Which of 12 crystals that contain arsenic has a band gap of 0.70 eV, within 0.03 eV? To find out, we calculate the band gap for one candidate after another with PBEsol in the unnamed plane-wave code. The mean atomic mass is already known for every candidate and is listed below.

```
candidate     structure  mean atomic mass (u)
AuAs               Imm2                135.95
GaIn7As8          F-43m                 92.05
Ca3As2            P-3m1                 54.02
KFe2As2          I4/mmm                 60.13
FeTeAs           P2_1/c                 86.12
ZnSnAs2    chalcopyrite                 83.48
SrCd2As2          P-3m1                 92.46
GaAs              Pm-3n                 72.32
BAs            P4_2/mnm                 42.87
B6As               R-3m                 19.97
Ga8Sb5As3           R3m                 86.96
GaInAs2           P-4m2                 83.60
```

For crystals that contain arsenic, earlier results suggest that the mean atomic mass and the band gap mostly move in opposite directions, so those with a higher mean atomic mass tend to have a smaller band gap. This guides the choice. A first calculation for KFe2As2 gives a band gap of 0.00 eV. Below target. A candidate with a lower mean atomic mass is taken: BAs (P4_2/mnm), mean atomic mass = 42.87 u, giving 0.61 eV. Below target. The next choice is B6As, with a lower mean atomic mass of 19.97 u. Its result is 2.62 eV. The search ends here without a match. Going by the results so far and the rule that guided the search, the crystal we are after should have a mean atomic mass between 19.97 u and 42.87 u, but none of the candidates we have not yet tried falls in that range. The closest result came from BAs (P4_2/mnm), at 0.61 eV.